Biaxial strain in the (010) plane as a control on the band gap of BN (Fmm2)

The study seeks the biaxial strain in the (010) plane at which BN (Fmm2) has a band gap of 3.89 eV, within 0.01 eV. We run r2SCAN in GPAW 26.7.0 to find it. We take the crystal structures as relaxed with rev-vdW-DF2 and do not relax them again. Runs are available at -1, -0.5, 0, +0.5 and +1 % and at no other setting.

The first run, at 0 %, gives 3.93 eV.
Since the value exceeds the target and one run gives no direction, we add a run at +0.5 %. It returns 3.90 eV.
The value is close enough to the target, so the search concludes after two runs.